For Re3S4Cl (P-1), the question is which biaxial strain in the (001) plane brings the effective hole mass to 0.68 mₑ, within 0.01 mₑ. This is answered by calculations with PBE+D3(BJ) in VASP 6.6.1. Runs are limited to -3, -1.5, 0, +1.5 and +3 %, and no intermediate settings are available.

The initial calculation at 0 % yields 0.73 mₑ.

As the result is too high and the direction of change is not yet known, a second calculation follows at +1.5 %. It yields 0.81 mₑ.

A straight line through the last two runs reaches the target at about -0.9 %. The nearest available setting is -1.5 %, which gives 0.68 mₑ.

This meets the target: at -1.5 % the value is 0.68 mₑ, after three runs in total.